The aim here is to identify, among 15 crystals of space group R3m, a crystal whose volume per atom equals 22.613 Å³ within 0.700 Å³. Candidates are calculated one after another with GFN1-xTB in tblite. Each candidate is listed below with its mean atomic mass, which does not need to be calculated.

```
candidate    mean atomic mass (u)
AlGa3AsP3                      50
GeSn3                         107
Si6PbC7                        33
In4AsP2N                       76
Ti3VC2N2                       31
In5AsP3N                       76
Al4AsP2N                       32
CdPb3Te2Se2                   143
Si5Ge3                         45
Ge2C3                          36
B5PN4                          14
Si2Ge2Sn                       64
In5P4N                         71
Al3In2As2P3                    55
Ga6InAs7                       76
```

Earlier results for crystals of space group R3m show that those with a higher mean atomic mass mostly have a larger volume per atom, and this guides the choice of candidates.

The search begins with B5PN4, whose volume per atom is calculated to be 7.009 Å³. Since the value falls short of the target, the next candidate should have a higher mean atomic mass. The choice falls on In4AsP2N (76 u), which gives 24.433 Å³. A linear estimate from the last two results suggests a mean atomic mass of roughly 70 u. Among the candidates left, In5P4N (71 u) is nearest, and its calculation yields 24.808 Å³. The outcome for In5P4N runs against the guiding tendency and takes the value further from the target. The mean atomic mass is therefore an imperfect guide, and the search goes on. Since the value exceeds the target, the next candidate should have a lower mean atomic mass. The choice falls on Si2Ge2Sn (64 u), which gives 24.672 Å³. Being too high, this value points to a crystal with a lower mean atomic mass. Al3In2As2P3, with 55 u, is calculated next and gives 23.338 Å³. Drawing a straight line through the two most recent results, the target corresponds to a mean atomic mass of approximately 50 u. The closest remaining candidate is AlGa3AsP3, at 50 u, which gives 22.419 Å³. This identifies the crystal sought, and the search concludes after six runs.